To find a crystal among 14 crystals that contain magnesium whose volume per atom equals 29.42 Å³ within 0.80 Å³, we calculated the volume per atom candidate by candidate using vdW-DF in SIESTA. As a guide to the search, the table below lists the mean atomic mass of each candidate, which is already known.

```
candidate                  mean atomic mass (u)
MgTaO3 (cubic perovskite)                 50.65
MgCdSe2 (P3m1)                            73.66
Mg2ZrTiO6 (Fm-3m)                         28.37
MgAl2O4 (Imma)                            20.32
YMg3 (Fm-3m)                              40.46
MgV2O6 (C2/m)                             24.69
MgTiO3 (P4mm)                             24.03
Mg2C3 (Pnnm)                              16.93
Mg8Si3Ge (Pm-3m)                          29.28
Mg6ZnCdO8 (C2/m)                          28.23
MgH2 (Pnma)                                8.77
SrMg3 (Fm-3m)                             40.13
LiMg (CsCl type)                          15.62
MgH2 (Pbcn)                                8.77
```

Earlier results for crystals that contain magnesium link a higher mean atomic mass to a larger volume per atom in most cases, and this tendency served as a guide in choosing among them.

We began with Mg8Si3Ge, for which the calculation yields 22.34 Å³. This is below the target, so we turned to a crystal with a higher mean atomic mass, namely MgTaO3 (50.65 u), which gives 13.01 Å³. The value for MgTaO3 departs further from the target, against the expected trend, so the mean atomic mass evidently does not determine the outcome on its own. We nevertheless continued the search. As the value lies below the target, the search continued with MgCdSe2, which has a higher mean atomic mass of 73.66 u and gives 29.33 Å³. This candidate is accordingly the crystal in question, which brought the search to an end.